## Choice of the strain along [100] under uniaxial stress for a prescribed volume per atom of InAlN2 (Cm)

Calculations with LDA (VASP 6.6.1) are used to find the strain along [100] under uniaxial stress that brings the volume per atom of InAlN2 (Cm) to 12.35 Å³, within 0.02 Å³. Calculations are available only at the following settings: -3, -1.5, 0, +1.5 and +3 %.

The search starts at +3 %, giving 12.69 Å³.

The result so far is too high. Given that stretching a crystal usually gives it more volume, 0 % is chosen next and yields 12.53 Å³.

A straight line through the last two runs reaches the target at about -3.4 %. The nearest available setting, -3 %, gives 12.36 Å³.

With this result inside the tolerance, the search concludes after three runs.

The table below lists every run in the sequence in which it was carried out.

```json
[
  {"strain (%)": 3, "volume per atom (Å³)": 12.69},
  {"strain (%)": 0, "volume per atom (Å³)": 12.53},
  {"strain (%)": -3, "volume per atom (Å³)": 12.36}
]
```